## A target ionisation energy and where to find it among films with (11-20) faces

Here 12 films with (11-20) faces are checked one at a time for an ionisation energy of 8.57 eV, to within 0.06 eV, using PBE+D3 in CP2K. Relaxation of the structures was done separately, with PBEsol. We have the band gap for all candidates from earlier calculations. They are listed here.

| candidate | crystal structure | film | band gap (eV) |
|---|---|---|---|
| Hg2SeS(11-20) | P3m1 | 8.5 Å | 0.95 |
| Al2SbAs(11-20) | P3m1 | 10.4 Å | 1.05 |
| GaIn4As2P3(11-20) | R3m | 8.3 Å | 1.19 |
| Al2InP3(11-20) | P3m1 | 5.9 Å | 0.56 |
| AlInO3(11-20) | R3c | 5.2 Å | 1.67 |
| CaLiAlF6(11-20) | P312 | 7.5 Å | 6.26 |
| MgGeAsP(11-20) | R3m | 8.0 Å | 0.40 |
| AlInAsP(11-20) | P3m1 | 4.1 Å | 1.93 |
| Al2PN(11-20) | R3m | 6.9 Å | 1.38 |
| CdHgTeSe(11-20) | R3m | 4.5 Å | 1.65 |
| GaIn4As3P2(11-20) | R3m | 8.4 Å | 1.10 |
| Zn3Cd2Te2S3(11-20) | R3m | 4.1 Å | 2.55 |

The choice is guided by earlier results for films with (11-20) faces. There, crystals with a larger band gap mostly had a higher ionisation energy.

For GaIn4As2P3(11-20), the first candidate, the calculation gives 5.10 eV.

That is below the target. A crystal with a larger band gap should help, so CaLiAlF6(11-20) (6.26 eV) is next, giving 8.59 eV.

This is the crystal we were looking for, so the search stops here.